The goal is a surface energy of 2.11 J/m², within 0.08 J/m². We test 9 films that contain ruthenium one by one, using PBE in the unnamed code. The mean nearest-neighbour distance of the candidates, from earlier calculations, is listed below.

| candidate | crystal structure | film | mean nearest-neighbour distance (Å) |
|---|---|---|---|
| Sr2HfRuO6(100) | I4/m | 11.4 Å | 2.0870 |
| NiRu2Si6(100) | Immm | 5.8 Å | 2.3592 |
| RuSi(001) | P2_13 | 11.8 Å | 2.4063 |
| Al6CoNi3Ru2(010) | Cmmm | 18.7 Å | 2.4857 |
| Al4CuRu(100) | P4/nmm | 8.3 Å | 2.4591 |
| Na2CoRuO4(010) | C2/m | 4.5 Å | 2.0306 |
| NiRu3(110) | Cmc2_1 | 4.5 Å | 2.4580 |
| NiRu5(100) | Pmn2_1 | 5.4 Å | 2.4995 |
| LiLa2RuO6(010) | P2_1/c | 8.7 Å | 2.0193 |

For films that contain ruthenium, mean nearest-neighbour distance and surface energy mostly rise together in earlier results. A larger mean nearest-neighbour distance therefore suggests a higher surface energy.

1. The first candidate is Na2CoRuO4(010). Its surface energy comes out at 0.99 J/m².
2. Below the target, the search moves to a larger mean nearest-neighbour distance and takes NiRu2Si6(100) (2.3592 Å). This gives 1.26 J/m².
3. Since this is too low, a crystal with a larger mean nearest-neighbour distance is taken next: NiRu5(100), with a mean nearest-neighbour distance of 2.4995 Å, which gives 3.04 J/m².
4. A straight line gives about 2.4262 Å for the mean nearest-neighbour distance. Among the remaining crystals, RuSi(001) (2.4063 Å) is nearest. The result is 2.11 J/m².

It meets the target within the tolerance. The search ends after four runs.